Finding the strain along [001] under uniaxial stress that gives Nb2Co2SiGe (P-4m2) a target mean nearest-neighbour distance

We ask at which strain along [001] under uniaxial stress the mean nearest-neighbour distance of Nb2Co2SiGe (P-4m2) reaches 2.426 Å, within 0.001 Å. We answer this with MS-PBEl calculations in VASP 6.6.1. Calculations are available only at -2.4, -1.2, 0, +1.2 and +2.4 %.

The initial setting is 0 %. It yields 2.431 Å. The current result is too high. It is known that stretching a crystal usually moves its atoms apart. This points to -2.4 %, which yields 2.422 Å. A straight line through the last two runs reaches the target near -1.3 %. The nearest available setting is -1.2 %. It gives 2.426 Å. This agrees with the target within the tolerance, and the search ends.